Finding the biaxial strain in the (001) plane that gives a target density for ZrHfTeSeS2 (Pm)

The aim is the biaxial strain in the (001) plane at which ZrHfTeSeS2 (Pm) has a density of 6.220 g/cm³ (tolerance 0.020 g/cm³). Runs were done with PBE+D3(BJ) in VASP 6.6.1. There are no runs outside -3.6, -2.4, -1.2 and 0 %, so intermediate settings cannot be checked.

At −3.6 % the result is 6.411 g/cm³. The value so far is too high. Since stretching a crystal usually lowers its density, the next setting to try is −1.2 %, which gives 6.167 g/cm³. The target lies between the results at −3.6 % and −1.2 %, so next is −2.4 %: 6.285 g/cm³. The target of 6.220 g/cm³ falls between the results for −2.4 % and −1.2 %, which are adjacent settings, and both miss it by more than the tolerance. Best available: −1.2 %, giving 6.167 g/cm³. A straight line between the two reaches the target near −1.7 %.